# Targeting a specified mean nearest-neighbour distance in BaCa3O4 (C2/m) through control of biaxial strain in the (010) plane

Calculations with PET-OMat-S, performed in UPET 0.3.1, are used to determine the biaxial strain in the (010) plane at which the mean nearest-neighbour distance of BaCa3O4 (C2/m) equals 2.3934 Å to within 0.0010 Å. Within this study, a crystal can be evaluated at -2.25, -1.5, -0.75 and 0 % only.

Starting at 0 %, one obtains 2.4101 Å.

So far the value is too high. It is known that stretching a crystal usually moves its atoms apart. The search therefore moves to -1.5 %, and the result is 2.3941 Å.

With this result inside the tolerance, the search is complete after two runs.